Calculations with PBE in VASP 6.6.1 determine the pressure at which the mean nearest-neighbour distance of Na4PNF2 (P3m1) comes to 2.150 Å, within 0.006 Å. Runs are available only at 0, 3, 6 and 9 GPa.

Starting at 0 GPa gives a value of 2.219 Å. It is known that pressure usually brings the atoms closer together. The value so far being too high, 3 GPa was chosen next and gave 2.194 Å. A linear estimate points to roughly 8.3 GPa, so the next run is at the nearest setting, 9 GPa. It gives 2.135 Å. The results at 3 GPa and 9 GPa bracket the target. At 6 GPa, between them, the value is 2.163 Å. The search ends without a match. The target of 2.150 Å lies between the results for 6 GPa and 9 GPa, which are adjacent settings. Neither is within the tolerance. The nearer one is 6 GPa, with 2.163 Å, and linear interpolation puts the target at about 7.4 GPa.

The complete sequence of runs is given in the following table.

```
pressure (GPa)  mean nearest-neighbour distance (Å)
0                                             2.219
3                                             2.194
9                                             2.135
6                                             2.163
```